Screening films that contain selenium for a target ionisation energy

Which of 13 films that contain selenium has an ionisation energy of 6.9 eV, within 0.1 eV? We calculated the ionisation energy with HSE06@PBE in GPAW, one candidate at a time. These calculations were performed on structures relaxed earlier with PBEsol. The band gap of each candidate, known from earlier calculations, is listed in the following table.

```
candidate         crystal structure                    film  band gap (eV)
Tl3AsSe3(11-20)                 R3m                   9.7 Å           1.60
In2CdSe4(101)                 I-42m                  15.5 Å           1.63
Mg3Se2S(100)                  I-4m2                   8.3 Å           3.82
Ga2Se3(0001)                 P6_122                  12.8 Å           1.97
Rb2Se(111)             antifluorite                  18.4 Å           2.61
ZrSiSeO3(110)                     –  9 Å, Se at the surface           2.43
MgSe(11-20)                wurtzite                   4.2 Å           4.01
NaInSe2(11-20)                 R-3m                   7.9 Å           2.65
YHSe(11-20)                   P-6m2                   5.7 Å           2.03
Zr3Hf3Se4O8(001)                  –  8 Å, Se at the surface           2.64
Ge4Te2SeS(010)                   Cm                   8.0 Å           1.05
Mg2PbSe3(001)                     –  9 Å, Mg at the surface           0.85
Cd2TeSe(11-20)                 P3m1                   6.7 Å           2.43
```

The choice of candidates was guided by earlier results for films that contain selenium, in which a larger band gap mostly goes with a higher ionisation energy. For NaInSe2(11-20), the first candidate, the calculation yields 6.0 eV. As the result falls short of the target, we turned to a crystal with a larger band gap, namely Mg3Se2S(100) (3.82 eV), which yields 6.9 eV. As this value matches the target within the tolerance, the search ends with this crystal, after two runs in total.